## Searching crystals with the rock-salt structure for a target density of states near the Fermi level

Out of 9 crystals with the rock-salt structure, we look for one with a density of states near the Fermi level of 0.10 states/eV per atom, within 0.02 states/eV per atom, and compute the density of states near the Fermi level one candidate at a time with PBE+SOC in VASP. Earlier calculations tell us the volume per atom of all the candidates. Let us write them down.

| candidate | volume per atom (Å³) |
|---|---|
| YAs | 24.72 |
| HfB | 14.11 |
| NbN | 11.04 |
| HfN | 11.66 |
| YSb | 29.84 |
| YBi | 31.63 |
| TiN | 9.61 |
| HfC | 12.54 |
| YP | 22.77 |

Here the volume per atom helps us. For crystals with the rock-salt structure, earlier results show that a larger volume per atom mostly means a lower density of states near the Fermi level, so we pick candidates accordingly.

Our first calculation, for TiN, gives a density of states near the Fermi level of 0.43 states/eV per atom. That is too high, so we pick a crystal with a larger volume per atom: YAs, at 24.72 Å³, which gives 0.11 states/eV per atom. That is the one we want, so we stop the search after two runs.